The minimum direct gap of crystals that contain hydrogen and a search for a chosen value

I tried to identify which of 12 crystals that contain hydrogen has a minimum direct gap matching 5.62 eV within 0.20 eV. For this I ran rev-vdW-DF2 calculations in VASP 6.6.1, one candidate at a time.

I started from the known mean atomic mass of the candidates, listed below.

```
candidate,mean atomic mass (u)
H2SeO3 (P1),21.50
H2S (P4_2nm),11.36
H2O (C222_1),6.00
H2SO4 (P2_12_12_1),14.01
AlHO2 (Cmc2_1),15.00
CuBiHN (R3m),71.89
MoH3F3 (R3m),22.28
PbHClO (Pnma),64.91
H2O (P4_2nm),6.00
GaH2N (P3m1),21.44
InH2N (P3m1),32.71
SrGaSiH (P3m1),46.61
```

I chose the next candidate based on earlier results for crystals that contain hydrogen, where a higher mean atomic mass usually comes with a smaller minimum direct gap. For InH2N, the first candidate, I got a minimum direct gap of 1.76 eV. Because the result was too low, I looked for a lower mean atomic mass and chose H2O (P4_2nm) at 6.00 u. I got 5.53 eV. That meets the target of 5.62 eV within the tolerance, so this is the crystal I wanted, found after two runs.